# Surface energy across a set of films with (010) faces

We search 12 films with (010) faces for a surface energy of 0.6 J/m², within 0.1 J/m², calculating one candidate at a time with PBEsol in GPAW.

For each candidate, the mean nearest-neighbour distance from earlier calculations is given in the table.

```
candidate	crystal structure	film	mean nearest-neighbour distance (Å)
Ta2S5(010)	Pmmn	15.0 Å	2.2665
TiGe2(010)	Fddd	4.3 Å	2.6011
TiIrSi2(010)	Pmc2_1	13.9 Å	2.3964
Ge3SnTe4(010)	Cm	4.2 Å	2.7861
Pt3Se4S2(010)	C2/m	11.1 Å	2.3903
AlInO3(010)	Cc	9.1 Å	1.8057
RuP2(010)	Pnnm	11.7 Å	2.2401
Ag2GeS3(010)	Cmc2_1	6.9 Å	2.2766
CsI3(010)	Pnma	17.0 Å	3.1303
Al5CoNi(010)	Cm	4.2 Å	2.4148
WMo2C3(010)	Cm	8.7 Å	2.1146
Mg2SeS(010)	Pmmn	16.0 Å	2.6015
```

For films with (010) faces, earlier results indicate that the surface energy is mostly lower where the mean nearest-neighbour distance is larger. The choice of candidates follows this.

The first candidate is Ag2GeS3(010), with a surface energy of 0.2 J/m².

This lies below the target. With its smaller mean nearest-neighbour distance of 2.2401 Å, RuP2(010) is calculated next and gives 1.9 J/m².

Being above the target, this calls for a larger mean nearest-neighbour distance. Ta2S5(010), at 2.2665 Å, gives 0.6 J/m².

With a result inside the tolerance, this is the crystal sought, found after three runs.